Among 9 crystals of space group P3m1, a crystal is sought with a minimum optical phonon frequency of 41.48 cm⁻¹, within a tolerance of 5.00 cm⁻¹. The minimum optical phonon frequency of each candidate is calculated in turn with PET-OMat-S, using UPET. For each candidate, the bulk modulus has been determined in earlier calculations. These values are collected below.

```
candidate  bulk modulus (GPa)
HfSi2C3                 172.4
ZrMoCN                  260.6
TiCoN2                  221.5
HfCrC                   154.1
V3WSi2C2                208.3
Cd6TeSeS4                47.3
SiGe4Sn                  53.6
Cd3HgTe3S                36.9
MnCrSeS                  50.3
```

For crystals of space group P3m1, earlier results suggest that a higher bulk modulus usually accompanies a higher minimum optical phonon frequency, and the candidates are chosen with this in mind.

The first candidate is TiCoN2, for which the minimum optical phonon frequency comes out as 128.61 cm⁻¹. Since the value exceeds the target, the next candidate should have a lower bulk modulus. The choice falls on SiGe4Sn (53.6 GPa), which gives 43.74 cm⁻¹. SiGe4Sn, at 43.74 cm⁻¹, satisfies the target of 41.48 cm⁻¹, so no further candidates need be calculated.